We look for the biaxial strain in the (10-10) plane at which Zr2Hf3O10 (R-3m) has a minimum direct gap of 3.57 eV. A deviation of up to 0.01 eV is accepted. Each run is an LDA calculation with SIESTA 5.4.2. We did not relax the structures again here. They had already been relaxed with PBEsol. Only the settings 0, +1.5, +3 and +4.5 % are available for runs.

We start at +4.5 %. The result is 3.43 eV.
Run one sat at the edge of the available settings. The value it gave was too low. So the search can only move one way from here. Next up is +3 %, which gives 3.46 eV.
We moved in the right direction but fell short. So we go on to +1.5 %. The result is 3.51 eV.
The last two runs suggest, by a straight line, a setting of about -0.3 %. The closest we can use is 0 %. It gives 3.57 eV.
That is close enough to 3.57 eV. We stop after four runs.

Here is the full list of runs. The order is the order in which they were made.

<table>
<tr><th>strain (%)</th><th>minimum direct gap (eV)</th></tr>
<tr><td>4.5</td><td>3.43</td></tr>
<tr><td>3</td><td>3.46</td></tr>
<tr><td>1.5</td><td>3.51</td></tr>
<tr><td>0</td><td>3.57</td></tr>
</table>